**Finding the biaxial strain in the (0001) plane that gives Ga3In4As7 (R3m) the wanted mean nearest-neighbour distance**

So here's the problem: for Ga3In4As7 (R3m), what biaxial strain in the (0001) plane gives a mean nearest-neighbour distance of 2.519 Å, to within 0.001 Å? We'll work it out with r2SCAN calculations in the unnamed plane-wave code. We can only run the calculation at a fixed set of settings, namely -3, -2, -1 and 0 %.

The first run, at 0 %, gives 2.527 Å.

The value so far is too high. We know that stretching a crystal usually moves its atoms apart, so the next setting should lie on the side that corrects this. That points to -1 %, which gives 2.518 Å.

This result is within the tolerance, which ends the search.